### Selecting one of the crystals of space group Pnma by its band gap

The search looks among 13 crystals of space group Pnma for one with a band gap of 3.239 eV, to within 0.100 eV. Candidates are calculated one after the other with PBE in VASP 6.6.1. For each candidate, the mean nearest-neighbour distance is already known from earlier calculations:

\begin{tabular}{lr}
\hline
candidate & mean nearest-neighbour distance (Å) \\
\hline
CdSbS2Cl & 2.58 \\
TaS & 2.51 \\
TiPtSi & 2.48 \\
Sc2PbSe4 & 2.76 \\
Sc2Se3 & 2.76 \\
PdSn & 2.70 \\
LiNbGeO5 & 1.81 \\
SrSnS3 & 2.67 \\
VS & 2.33 \\
GaInO3 & 2.04 \\
GdScO3 & 2.14 \\
LaYO3 & 2.29 \\
CdCO3 & 1.50 \\
\hline
\end{tabular}

The choice is guided by a trend seen in earlier results for crystals of space group Pnma: those with a larger mean nearest-neighbour distance mostly show a smaller band gap.

The search starts with CdSbS2Cl, whose band gap comes out as 1.631 eV. To bring the value up, a crystal with a smaller mean nearest-neighbour distance is chosen: GdScO3, at 2.14 Å. It gives 3.186 eV. With this result the target is met, and the search among the crystals is complete.